At which biaxial strain in the (110) plane does the band gap of CaF2 (fluorite) reach 7.118 eV, to within 0.020 eV? Calculations with LDA in CP2K answer the question. The available runs cover -3, -1.5, 0, +1.5 and +3 % and nothing in between.

A first run at 0 % returns 7.271 eV. The value is above the target. One point gives no direction, so we try +1.5 % next and get 7.130 eV. The value meets the target of 7.118 eV within the tolerance. The search is complete after two runs.